Suppose we need a volume per atom of 26.52 Å³, within 0.80 Å³, and have 11 crystals of four elements to choose from. Using PBE+D3 in SIESTA 5.4.2, we calculate the volume per atom of one candidate after another. Here are the candidates with their known mean atomic mass:

<table>
<tr><th>candidate</th><th>structure</th><th>mean atomic mass (u)</th></tr>
<tr><td>Sb2IBrO2</td><td>P4mm</td><td>80</td></tr>
<tr><td>MgZnPF</td><td>P-6m2</td><td>35</td></tr>
<tr><td>AlGaIn2N4</td><td>Pm</td><td>48</td></tr>
<tr><td>Mg2Cd3HgTe6</td><td>C2</td><td>113</td></tr>
<tr><td>MgZn2CdO4</td><td>Cm</td><td>41</td></tr>
<tr><td>Li3AlGa2O6</td><td>C2/m</td><td>24</td></tr>
<tr><td>Zn3PbTe2Se2</td><td>Cm</td><td>102</td></tr>
<tr><td>MgZnSiO4</td><td>Imma</td><td>26</td></tr>
<tr><td>Si3GeAs4O2</td><td>P1</td><td>49</td></tr>
<tr><td>AlGaSbP</td><td>P3m1</td><td>62</td></tr>
<tr><td>CaCdC2O6</td><td>R-3</td><td>27</td></tr>
</table>

Earlier results for crystals of four elements show that those with a higher mean atomic mass mostly have a larger volume per atom. We use this to guide the choice.

The calculation for Mg2Cd3HgTe6, the first candidate, gives 34.00 Å³.

To come down, we choose Zn3PbTe2Se2, whose mean atomic mass is lower, at 102 u. Its result is 29.13 Å³.

Too high. We pick a crystal with a lower mean atomic mass, Sb2IBrO2 (80 u), and get 22.12 Å³.

The search ends here without a match. From the results so far and the search rule, the crystal we want should have a mean atomic mass between 80 u and 102 u, but none of the untried candidates falls in that range. The closest result was that of Zn3PbTe2Se2, at 29.13 Å³.